## Finding the pressure that gives Cs2PdC2 (P-3m1) a wanted minimum direct gap

Using PBE in GPAW, we calculate the minimum direct gap of Cs2PdC2 (P-3m1) at several values of the pressure until it reaches 1.791 eV, within 0.004 eV. Calculations are available only at 0, 0.5, 1 and 2 GPa, so the answer has to be chosen from among these settings.

The first run, at 2 GPa, gives 1.805 eV.

We started at one end of the available settings, and the value there is too high. Only the settings on the opposite side can help, so the next run uses 1 GPa and yields 1.788 eV. This is within the tolerance, so the search ends here after two runs.